## BN (P6_3/mmc): setting the mean nearest-neighbour distance by changing the biaxial strain in the (0001) plane

This search looks for the biaxial strain in the (0001) plane at which the mean nearest-neighbour distance of BN (P6_3/mmc) comes to 1.4206 Å, within 0.0030 Å. Each run uses rev-vdW-DF2 in VASP. Only the values -2, -1, 0, +1 and +2 % can be sampled in the calculations.

The search begins at 0 %, which gives 1.4491 Å.

The last value was too high. It is known that stretching a crystal usually moves its atoms apart. This points to -2 % as the next setting. The run gave 1.4201 Å.

This is within the tolerance of the target. The search ends here.

Interpolation between the runs gives about -1.97 % for a value of exactly 1.4206 Å.